Which of 9 crystals that contain aluminium has a band gap of 6.106 eV, within 0.200 eV? The band gap is calculated with TASK in VASP, one candidate at a time. All structures were first relaxed with r2SCAN. The calculations here used those structures.

The known mean atomic mass of the candidates is as follows.

| candidate | mean atomic mass (u) |
|---|---|
| AlRu (CsCl type) | 64 |
| AlGa2As3 (P3m1) | 65 |
| Al2Se2S (Imm2) | 49 |
| Al5SbAs3P (R3m) | 51 |
| Al4RuOs (P2_1/c) | 67 |
| AlAs (wurtzite) | 51 |
| AlN (wurtzite) | 20 |
| Al2O3 (R-3c) | 20 |
| ScAlN2 (Pmmn) | 25 |

The choice follows a trend seen in earlier results for crystals that contain aluminium. Those with a higher mean atomic mass mostly have a smaller band gap.

1. The first candidate is AlGa2As3. Its band gap comes out at 1.847 eV.
2. Too low. The next candidate should have a lower mean atomic mass. ScAlN2, at 25 u, gives 1.707 eV.
3. For ScAlN2, the value moved away from the target, contrary to the rule of thumb. The mean atomic mass alone does not decide the result. We continue. Since the result is too low, AlN comes next. Its mean atomic mass of 20 u is lower. The calculation gives 5.993 eV.

This is the crystal that was sought.